# The lattice parameter a of BaSrTi2O6 (Fm-3m) as a function of pressure

The question is this. At which pressure does the lattice parameter a of BaSrTi2O6 (Fm-3m) reach 7.980 Å, within 0.006 Å? We answer it with calculations using SevenNet-l3i5 in SevenNet. Not every setting can be computed. The runs are limited to 0, 2.5, 5 and 7.5 GPa.

At 2.5 GPa, the starting point, the value comes out as 7.943 Å. Here the result is too low. Since pressure usually shortens the lattice parameters, we can tell where to look rather than guess. The next run uses 0 GPa, and it yields 7.982 Å. This is within the tolerance of the target, so the search ends after two runs.